Calculations with PET-OMat-S in UPET 0.3.1 serve to find the biaxial strain in the (0001) plane that brings the volume per atom of Mg (hcp) to 23.65 Å³, to within 0.05 Å³. Calculations are available only at 0, +1, +2 and +3 %, so the answer must be chosen from these settings.

The first run, at 0 %, gives 22.67 Å³.
The value so far is too low. Since stretching a crystal usually gives it more volume, the next run uses +1 %, which gives 22.99 Å³.
A linear estimate places the target at about +3.1 %. At +3 %, the nearest available setting, the result is 23.63 Å³.
The result is within the tolerance, which ends the search after three runs.